Calculations with CHGNet 0.3.0 in the chgnet package are used to track down the biaxial strain in the (110) plane at which the density of MgCdCo4O8 (F-43m) comes to 5.708 g/cm³, allowing a margin of 0.009 g/cm³. Runs are available at -1.5, -0.75, 0, +0.75 and +1.5 % and at no other settings.

The search begins at 0 %, where the result is 5.677 g/cm³. So far the result is too low. Physics offers a guide here: stretching a crystal usually lowers its density. Following that hint, the next run uses −1.5 % and yields 5.748 g/cm³. A linear estimate from the last two runs points to roughly −0.65 %, so the next run uses the nearest available setting, −0.75 %, and yields 5.710 g/cm³. The result sits close enough to the target to count as a hit, and the search finishes after three runs.